**The biaxial strain in the (001) plane at which Al3Co (P4/mmm) reaches a target volume per atom**

The aim is to find the biaxial strain in the (001) plane that gives Al3Co (P4/mmm) a volume per atom of 13.933 Å³, to within 0.010 Å³. We run calculations with r2SCAN in VASP 6.6.1 to find it. The runs are limited to 0, +0.8, +1.6 and +2.4 %.

The first result, at 0 %, is 13.724 Å³.
The value so far is too low. We know that stretching a crystal usually gives it more volume. So the next run used +1.6 %. It gave 13.931 Å³.
This is within the tolerance, and the search is finished.